At which strain along [11-20] under uniaxial stress does the volume per atom of Mg3Se2S (P3m1) reach 25.466 Å³, within 0.007 Å³? This is answered with PBE calculations in GPAW. The available settings are limited to -1.5, -1, -0.5 and 0 %.

At 0 % the result is 25.557 Å³.

The result so far is too high, and stretching a crystal usually gives it more volume. This points to -1 %, which gives 25.467 Å³. This is within tolerance. The search ends.